Screening crystals that contain arsenic for a chosen value of the formation energy

Among 10 crystals that contain arsenic, we look for one with a formation energy of -0.45 eV/atom, within 0.03 eV/atom. Each candidate is calculated in turn, using WC in SIESTA.

We already have the mean atomic mass for all candidates. These values are listed here.

| candidate | structure | mean atomic mass (u) |
|---|---|---|
| Cu2AuAsS4 | P-42m | 66 |
| Ca3Ag3Sb2As | P-62m | 85 |
| MgHgSn2As4 | I-4 | 95 |
| K4ZnAs2 | C222_1 | 53 |
| AlGa2InAs2N2 | Pm | 57 |
| GaAlAs2 | Cm | 62 |
| BiSbAs2O10 | P-1 | 46 |
| Cu3PdAs2 | P-4m2 | 74 |
| Li4AsH | I4_1/a | 17 |
| GaIn4AsP4 | R3m | 73 |

For crystals that contain arsenic, previous results suggest that the formation energy is mostly higher where the mean atomic mass is higher. The choice is guided by this.

Our first choice is BiSbAs2O10. Its formation energy is -0.96 eV/atom. The result lies below the target. We therefore move to Cu3PdAs2, with a higher mean atomic mass of 74 u, and obtain -0.02 eV/atom. The linear estimate from the last two results places the target near a mean atomic mass of 61 u. The closest remaining candidate is GaAlAs2, at 62 u, which yields -0.40 eV/atom. Fitting a straight line to the last two results gives a mean atomic mass of about 60 u for the target. The best match left is AlGa2InAs2N2, with 57 u, and it gives -0.35 eV/atom. The result for AlGa2InAs2N2 runs against the guide and away from the target, which shows that the mean atomic mass alone does not settle the matter. The search continues. To bring the value down, we pick K4ZnAs2, whose mean atomic mass of 53 u is lower. This yields -0.47 eV/atom. This is the crystal we were looking for, and the search ends here.